## Elastic constant C12 of ScAlN2 (P4/nmm) as a function of biaxial strain in the (001) plane, and where it meets the target

At what biaxial strain in the (001) plane does the elastic constant C12 of ScAlN2 (P4/nmm) come to 42.7 GPa, within 2.0 GPa? The runs below, done with PBEsol in Quantum ESPRESSO, answer this. I should say that runs are possible at 0, +0.8, +1.6 and +2.4 % and at nothing in between.

The first run was at 0 %, with a result of 56.7 GPa.

The first run was at one end of the available settings, and its result came out too high. That leaves only the settings on one side, so the next run used +0.8 %, which gives 41.8 GPa.

This result is close enough to 42.7 GPa, so no further runs are needed. The search took two runs in total.